We look for the biaxial strain in the (001) plane at which the density of Sc5AlN6 (C2/m) reaches 4.412 g/cm³, within 0.004 g/cm³, and answer this with PBEsol calculations in VASP. At present the workflow accepts just the settings -1.5, -1, -0.5 and 0 %.

We start at 0 % and get 4.323 g/cm³. The result so far is too low. Since stretching a crystal usually lowers its density, the search moves to −0.5 %, which gives 4.353 g/cm³. A linear estimate from the last two runs puts the target near −1.48 %. We run the nearest available setting, −1.5 %, and get 4.413 g/cm³. We meet the target of 4.412 g/cm³ at −1.5 %, with 4.413 g/cm³. This takes three runs altogether.